The aim is to find which of 13 single layers has an ionisation energy of 7.73 eV, within 0.10 eV. The ionisation energy is calculated for one candidate at a time with HSE06 in the unnamed code. The crystal structures had been relaxed with rVV10 before these calculations. Earlier calculations give the following values of band gap for the candidates.

```
candidate   band gap (eV)
PdPtTe4O10          1.583
In2SiS3             3.013
GeSnBi4S8           1.195
MnCl3               1.967
HfTiGe2Te8          1.151
CoCl2               4.226
Sc2Ge2Se5           1.418
BN                  5.661
GeSnSb4Se8          0.808
MnFeH4O4            1.670
PbBr2               3.747
TiGaCl6             2.163
SnO                 3.401
```

The choice was guided by earlier results for single layers, among which those with a larger band gap mostly also have a higher ionisation energy.

Starting with HfTiGe2Te8, the calculated ionisation energy is 5.14 eV. Too low, so a crystal with a larger band gap is tried: PbBr2, at 3.747 eV, which gives 7.75 eV. This crystal meets the target within the tolerance, which ended the search after two runs.